The question is this. Which of 8 crystals that contain silicon has an elastic constant C33 of 310.1 GPa, within 9.0 GPa? The elastic constant C33 is calculated for one candidate at a time, with PET-MAD-S 1.6 in UPET.

For each candidate, the mean nearest-neighbour distance has already been calculated. We collect these values here.

| candidate | structure | mean nearest-neighbour distance (Å) |
|---|---|---|
| ZrSi3Ge2C2 | P3m1 | 2.1177 |
| WSiC2 | P6_3mc | 1.9146 |
| SiSn2Pb | P3m1 | 2.6948 |
| Si3Ge5Pb2 | I-4m2 | 2.4928 |
| ZnSiSb2 | I-42d | 2.6037 |
| HfSiGe2 | R3m | 2.4594 |
| Zr4SiC3 | P6_3/mmc | 2.3735 |
| Si2Sn3Pb3 | P3m1 | 2.7014 |

Among crystals that contain silicon, a larger mean nearest-neighbour distance mostly goes with a lower elastic constant C33. We use this to guide the search.

1. The starting candidate is WSiC2. The value obtained is 513.8 GPa.
2. This is too high. The next candidate should have a larger mean nearest-neighbour distance. We take ZrSi3Ge2C2, with a mean nearest-neighbour distance of 2.1177 Å. It gives 311.3 GPa.

With this result the target is met. The search ends here.